The question is which biaxial strain in the (001) plane gives CoSi (P2_13) a volume per atom of 10.31 Å³, allowing a deviation of 0.02 Å³. I answer it with UPET 0.3.1, at the PET-MAD-S 1.6 level. For this question I am restricted to runs at -3, -2, -1 and 0 %.

The run at 0 % comes first and gives 10.49 Å³.

With the value too high at this point, I use the fact that stretching a crystal usually gives it more volume. Accordingly I run −2 % next, which gives 10.24 Å³.

From the last two runs, a straight line points to about −1.4 %. At −1 %, the nearest available setting, the result is 10.36 Å³.

Since the settings −2 % and −1 % are adjacent and bracket 10.31 Å³ without either coming within the tolerance, no setting satisfies the target. I take −1 %, with 10.36 Å³, as the closest result. Linear interpolation between the two suggests about −1.4 %.